# Finding the pressure that gives In2PN (P3m1) a chosen lattice parameter a

For In2PN (P3m1), what pressure gives a lattice parameter a of 3.8544 Å within 0.0030 Å? Calculations with PBE, done in Quantum ESPRESSO 7.5, will tell us. The available settings are 0, 1, 2 and 3 GPa. Any answer therefore has to be one of these values.

To start, we try 0 GPa, which gives 3.8728 Å.

The result so far is too high. Since pressure usually shortens the lattice parameters, the next setting should lie on the side that corrects this, so we ran 1 GPa, which gave 3.8548 Å.

That is close enough to the target of 3.8544 Å, and no further runs were needed. In total the search took two runs.